A crystal with a minimum direct gap of 2.2 eV, to within 0.1 eV, is to be found among 9 crystals that contain aluminium. Each candidate is calculated in turn with LDA in CP2K.

Listed below, for each candidate, is the formation energy as obtained in earlier calculations.

```
candidate,structure,formation energy (eV/atom)
AlPN2,C2/m,-0.828
Al2GaInS6,R3,-0.962
Y3AlInN5,R3m,-1.515
Y2Al2GaN5,R3m,-1.365
Al3SbAs2,P3m1,-0.365
Al3GaO6,Cm,-3.041
Al3B3PN5,Amm2,-0.796
Al2O3,R-3,-3.314
Al3InP4,P-43m,-0.526
```

A trend known from earlier results for crystals that contain aluminium was used: a higher formation energy mostly goes with a smaller minimum direct gap. The first candidate is Al3B3PN5, and its minimum direct gap comes out as 1.8 eV. The last value lies below the target. Moving to a lower formation energy, Al2GaInS6 (-0.962 eV/atom) is calculated, and 1.7 eV is obtained. The result for Al2GaInS6 has moved away from the target, against the rule of thumb, so the formation energy is not all that counts. The search is continued. A crystal with a lower formation energy is required, as the last value is too low. Y2Al2GaN5, whose formation energy is -1.365 eV/atom, yields 2.3 eV. The target 2.2 eV is thereby met, so this crystal was taken as the one looked for.